# Locating a crystal with a chosen maximum zone-centre phonon frequency without LO shift among crystals of space group Imm2 that contain carbon

Aim of this experiment: find, among 10 crystals of space group Imm2 that contain carbon, one with a maximum zone-centre phonon frequency without LO shift of 629.12 cm⁻¹ (tolerance 6.00 cm⁻¹). Method: PET-MAD-S 1.6 in UPET 0.3.1, one candidate after the other. Each candidate is listed below with its mean atomic mass, which is known in advance.

| candidate | mean atomic mass (u) |
|---|---|
| TiTa3WC5 | 83.46 |
| Ti2MoCN2 | 38.62 |
| Si2C | 22.73 |
| Hf2NbCN2 | 81.65 |
| Ti2NbCN2 | 38.11 |
| TaNbVC3 | 60.14 |
| GeSnC14 | 22.47 |
| Ti2VCN2 | 31.12 |
| Zr2HfCN2 | 66.83 |
| TaNbCN | 74.97 |

For crystals of space group Imm2 that contain carbon, earlier results indicate that the maximum zone-centre phonon frequency without LO shift is mostly lower when the mean atomic mass is higher. The next candidate is chosen with this in mind.

The first candidate is Si2C. Its maximum zone-centre phonon frequency without LO shift comes out as 757.89 cm⁻¹. We are above the target and go to a higher mean atomic mass: the calculation for Ti2MoCN2, with a mean atomic mass of 38.62 u, yields 666.26 cm⁻¹. Too high. The next candidate should have a higher mean atomic mass, so we take Zr2HfCN2, whose mean atomic mass is 66.83 u. Result: 575.68 cm⁻¹. That is too low, so a crystal with a lower mean atomic mass is next: TaNbVC3, with a mean atomic mass of 60.14 u. It gives 629.55 cm⁻¹. This crystal is therefore the one we were looking for, and the search ends after four runs.